This search looks for the thickness of a film with (100) faces that brings the density of states near the Fermi level of Si2GeC (P-4m2) to 0.18 states/eV per atom, with a tolerance of 0.01 states/eV per atom, using r2SCAN calculations run in VASP 6.6.1. These calculations start from structures that had previously been relaxed with PBEsol. Only the settings 5.2, 8.7, 12.2 and 15.6 Å were available for the runs.

A first calculation at 12.2 Å gives a value of 0.13 states/eV per atom. That result is too low. To see which direction raises it, a second run is made at 5.2 Å, giving 0.31 states/eV per atom.

The values at 5.2 Å and 12.2 Å lie on opposite sides of the target, so 8.7 Å is chosen next. The result is 0.18 states/eV per atom. Since this matches the target of 0.18 states/eV per atom within the tolerance, no further runs are needed.